For SrTiZnNi2 (Amm2), we seek the biaxial strain in the (001) plane giving an in-plane stress of 0.7 GPa, with a tolerance of 0.1 GPa, from PBEsol calculations carried out in Quantum ESPRESSO. Calculations are available only at -2, -1, +1 and +2 %.

The first run, at -2 %, gives -1.3 GPa. It is known that more stretching needs more tensile stress. As the result was too low, the search moved to -1 % and obtained -0.6 GPa. A straight line through the last two runs reaches the target at about +0.9 %. The nearest available setting, +1 %, gives 0.7 GPa. This result lies within the tolerance, which ends the search after three runs.